I want the biaxial strain in the (0001) plane that brings the band gap of InAgBr2 (P-3m1) to 1.305 eV, within 0.007 eV, and I find it through PBE calculations in Quantum ESPRESSO 7.5. Only the following settings can be used for a run: 0, +1.5, +3 and +4.5 %.

I start at 0 %, which gives 1.362 eV. Because the first run, at the end of the range, gave a value that was too high, I could only move in one direction. I chose +3 % and obtained 1.289 eV.

I choose +1.5 %, between 0 % and +3 %, because the target lies between their results. This gives 1.326 eV. This search found no setting within the tolerance. The target, 1.305 eV, lies between the results of the neighbours +1.5 % and +3 %. I keep +3 % as the closest, with 1.289 eV, and a linear estimate between the two gives about +2.4 %.